**Searching crystals of space group R-3m that contain nitrogen for a target minimum direct gap**

There are 10 crystals of space group R-3m that contain nitrogen to choose from. We want one with a minimum direct gap of 2.60 eV, give or take 0.20 eV. Each candidate is calculated in turn with GLLB-SC in GPAW. The crystal structures were relaxed beforehand with a different method, r2SCAN.

The table below gives the mean atomic mass of each candidate, which is known in advance.

| candidate | mean atomic mass (u) |
|---|---|
| MgCN2 | 16 |
| CaHfN2 | 62 |
| ZnSiN2 | 30 |
| SrCN2 | 32 |
| CaGeN2 | 35 |
| TaCuN2 | 68 |
| Ba2NCl | 81 |
| CdCN2 | 38 |
| CaCN2 | 20 |
| ZnCN2 | 26 |

Earlier results give a useful hint, at least for crystals of space group R-3m that contain nitrogen. The mean atomic masses and minimum direct gaps mostly move in opposite directions. So a candidate with a higher mean atomic mass likely has a smaller minimum direct gap.

We start with SrCN2. The result is 7.23 eV. To bring the value down, we need a higher mean atomic mass. Ba2NCl has 81 u and gives 2.76 eV. The result is within the tolerance of the target value. This crystal is the answer.